## Finding the strain along [010] under uniaxial stress for a target volume per atom in Ga (Cmce)

For Ga (Cmce), the volume per atom depends on the strain along [010] under uniaxial stress. This search finds the strain along [010] under uniaxial stress that gives a volume per atom of 20.171 Å³, within 0.020 Å³. The calculations are done with PET-OMat-S in UPET. Calculations are restricted to the settings -2, -1, 0, +1 and +2 %.

Run one uses 0 %. It yields 20.251 Å³. The value so far is too high. Since stretching a crystal usually gives it more volume, the next setting is taken from the side this points to. That setting is −1 %. It gives 20.167 Å³. The result is close enough to the target. The search finishes after two runs.